The share of Se replaced by S giving a bulk modulus of 50.97 GPa ± 0.40 GPa for HgSe (wurtzite) is sought. Runs are made with PBEsol in the unnamed code. Only the settings 0, 25, 50, 75 and 100 % are available for calculation.

At 25 %, 52.79 GPa is obtained. Above target. To learn the direction, 75 % is tried next: 56.89 GPa.

The linear estimate is about 3 %. Nearest setting: 0 %. Result: 51.10 GPa. The result lies within the tolerance of the target, so the search was ended after three runs.

The runs described above are tabulated below in order of execution.

```
share replaced (%)  bulk modulus (GPa)
25                               52.79
75                               56.89
0                                51.10
```